For ZnGeAs2 (Ama2), we look for the share of Ge replaced by Si at which the lattice parameter c comes to 11.251 Å, allowing a deviation of 0.010 Å. Each run uses PBEsol in GPAW. Calculations are available only at the following settings: 0, 25, 50, 75 and 100 %.

The first run, at 50 %, gives 11.134 Å. The value is too low, but one result does not show the direction. A second run at 25 % gives 11.204 Å.

The linear estimate from the last two runs is about 8 %. Taking the nearest setting, 0 %, we find 11.256 Å. Since this result is within the tolerance of the target, no further run is needed.